## Adjusting biaxial strain in the (100) plane to reach a chosen strain normal to the plane in LaSmSb2Te2 (P4mm)

The aim of this search is to find the biaxial strain in the (100) plane at which the strain normal to the plane of LaSmSb2Te2 (P4mm) reaches 0.56 %, within 0.10 %. Each setting is checked by a calculation with PET-OMat-S in UPET. The available settings are -1.5, -0.75, +0.75 and +1.5 %, and runs at any other setting are not possible.

The first run, at -1.5 %, gives 1.26 %.

The latest result is too high. The next setting is taken from the side indicated by the fact that a crystal that is stretched in a plane usually gets thinner across it, so the search proceeds to +0.75 %, where the value is -0.57 %.

The linear estimate from the last two runs is about -0.64 %. Taking the nearest available setting, -0.75 %, the calculation gives 0.60 %.

Since the result falls inside the tolerance, the search is complete after three runs.